The task is to find which of 14 crystals that contain magnesium has a band gap of 3.482 eV, within 0.100 eV. The band gap is calculated for one candidate at a time with LDA+U in SIESTA 5.4.2.

The following table lists the mean atomic mass, already known, for each candidate.

| candidate | mean atomic mass (u) |
|---|---|
| MgNbVO6 (Cm) | 29 |
| MgV2ZnF10 (C2) | 27 |
| MgO (rock salt) | 20 |
| MgTaVO6 (Cm) | 39 |
| MgCo2O3 (P3m1) | 32 |
| Mg2TiSnO6 (R3) | 31 |
| CaMgC2O6 (R-3) | 18 |
| MgSnO3 (R-3) | 38 |
| MgVF5 (C2/c) | 24 |
| MgTiO3 (R3c) | 24 |
| MgTiO3 (R-3) | 24 |
| Mg2CrMoO8 (Amm2) | 27 |
| MgF2 (rutile) | 21 |
| MgVSbO6 (Cm) | 33 |

Within crystals that contain magnesium, earlier results associate a higher mean atomic mass mostly with a smaller band gap, which guides the choice. The first calculation, for MgNbVO6, gives 2.633 eV. This is below the target, so a crystal with a lower mean atomic mass is taken next: MgTiO3 (R3c), with a mean atomic mass of 24 u. It gives 3.529 eV. This meets the target within the tolerance, and the crystal sought is thus identified.